The question is at which strain along [001] under uniaxial stress the volume per atom of Na2Se (antifluorite) reaches 25.88 Å³, within 0.04 Å³. Calculations with PBEsol in GPAW answer it. Calculations are available only at -3, -1.5, 0, +1.5 and +3 %, so the answer must be chosen from these settings.

At −1.5 %, the starting point, the result is 25.67 Å³.

It is known that stretching a crystal usually gives it more volume. The present value is too low, so the search moves to 0 % and obtains 25.87 Å³. This agrees with the target of 25.88 Å³ within the tolerance, so the search ends after two runs.